## Selecting from crystals of three elements by effective electron mass

Using the unnamed code with PBEsol, we screen 13 crystals of three elements one by one for an effective electron mass of 0.457 mₑ within 0.030 mₑ. From earlier calculations, the candidates have the following band gaps:

```
candidate  structure  band gap (eV)
SnPBr             Cm           0.31
LuBiO4          C2/c           0.50
CsRb3H4        Pm-3m           2.25
AlGa5As6          R3           0.58
LaLuO3         P-6m2           1.77
Sr3P2O8         R-3m           5.59
Mg2Nb2O7        C2/m           3.40
ThCs2F6        P-62m           6.37
NbBiO4        I4_1/a           2.80
Ta2MoO8         Cmm2           1.31
Hf2N2O        Cmc2_1           3.31
MgAs2O6         C2/m           2.45
AlHO2           Pa-3           5.42
```

Earlier results show that crystals of three elements with a larger band gap mostly have a larger effective electron mass. The selection follows this trend.

We start with ThCs2F6, whose effective electron mass comes out as 0.983 mₑ. The value is too high. Mg2Nb2O7, with a smaller band gap (3.40 eV), gives 1.876 mₑ. Contrary to the rule of thumb, Mg2Nb2O7 moved the result away from the target. The band gap alone does not decide, and the search goes on. To lower the result, the next candidate has a smaller band gap: SnPBr at 0.31 eV, yielding 0.319 mₑ. Joining the last two results by a straight line gives a band gap of about 0.58 eV for the target. AlGa5As6, with 0.58 eV, is nearest and gives 0.048 mₑ. The step to AlGa5As6 went the wrong way, showing that the band gap is not all that counts. We continue. To raise the result, the next candidate has a larger band gap: CsRb3H4 at 2.25 eV, yielding 0.466 mₑ. With this result, the crystal matching 0.457 mₑ is found.